At which number of layers does the minimum direct gap of Ga2TeSe (P6_3mc) come to 1.4 eV, within 0.1 eV? I answered this with r2SCAN+D3(BJ) calculations in the unnamed code. The available settings are 1, 2, 3 and 4 layers. No runs are possible between or beyond these values.

My first run was at 3 layers. It gave 1.1 eV. The value is too low, and one run alone does not show the direction. A second run at 2 layers gave 1.4 eV. This run meets the target. The answer is 2 layers, with 1.4 eV, found in two runs.